Searching among crystals of three elements for a given minimum direct gap

The goal is a minimum direct gap of 0.56 eV, to within 0.10 eV, among 13 crystals of three elements. Candidates are calculated one after another with AM05 in VASP 6.6.1.

Earlier calculations give the following volumes per atom for the candidates.

| candidate | volume per atom (Å³) |
|---|---|
| HfGeO4 (I-4m2) | 12.356 |
| Si5Ge6Sn (C2) | 22.560 |
| Ge2CO6 (C222) | 13.445 |
| ScPtSb (half-Heusler) | 20.913 |
| V2MoO8 (Cmm2) | 13.146 |
| Pb2SeS (R-3m) | 27.296 |
| KZnF3 (cubic perovskite) | 13.599 |
| BaTiO3 (R3m) | 13.001 |
| CaTiO3 (cubic perovskite) | 11.422 |
| ScAuSi (half-Heusler) | 19.032 |
| Rb2NiTe2 (Immm) | 33.629 |
| Mg2TiO4 (P4_122) | 10.753 |
| AlGa4Sb5 (I-4m2) | 28.925 |

Earlier results for crystals of three elements show that those with a larger volume per atom mostly have a smaller minimum direct gap. This guides the choice of candidates.

1. The first candidate is BaTiO3, with a minimum direct gap of 2.78 eV.
2. The value exceeds the target, so the next candidate has a larger volume per atom. Si5Ge6Sn, at 22.560 Å³, gives 0.53 eV.

That is the crystal sought. Search complete after two runs.